Target band gap for AlSb (wurtzite): search over the thickness of a film with (10-10) faces

The aim is to find the thickness of a film with (10-10) faces at which AlSb (wurtzite) has a band gap of 1.838 eV, to within 0.050 eV. Calculations use PBEsol in Quantum ESPRESSO 7.5. The available settings are 3.8, 7.5, 11.3 and 15 Å. No other settings can be run.

We start at 11.3 Å. The result is 0.967 eV.

The value is too low, and the direction is not yet known. A run at 7.5 Å gives 1.028 eV.

We go further in the same direction, to 3.8 Å. The result is 1.829 eV.

The target is met within the tolerance, and the search is complete.

The following table gives every run in sequence.

| thickness (Å) | band gap (eV) |
|---|---|
| 11.3 | 0.967 |
| 7.5 | 1.028 |
| 3.8 | 1.829 |